Target maximum zone-centre phonon frequency without LO shift of TiAsCl (P3m1) and the corresponding biaxial strain in the (0001) plane

A maximum zone-centre phonon frequency without LO shift of 315.5 cm⁻¹, within 0.7 cm⁻¹, was sought for TiAsCl (P3m1) by varying the biaxial strain in the (0001) plane. All runs were performed with PBE+D3(BJ) in VASP 6.6.1. Calculations can be performed only at the following settings: 0, +1, +2 and +3 %.

The first run, at +3 %, gave 310.7 cm⁻¹.

Since the first run, at the outermost setting, gave too low a value, only one direction was left open. Accordingly, +1 % was examined next, and 317.6 cm⁻¹ was obtained.

According to a straight line through the two latest results, the target lies at about +1.6 %. At +2 %, the nearest possible setting, 314.1 cm⁻¹ was obtained.

No setting was found to meet the target. Results for +1 % and +2 %, which are adjacent among the available settings, enclose 315.5 cm⁻¹, yet both lie outside the tolerance. Linear interpolation places the target near +1.6 %. The closest result, 314.1 cm⁻¹, was obtained for +2 %.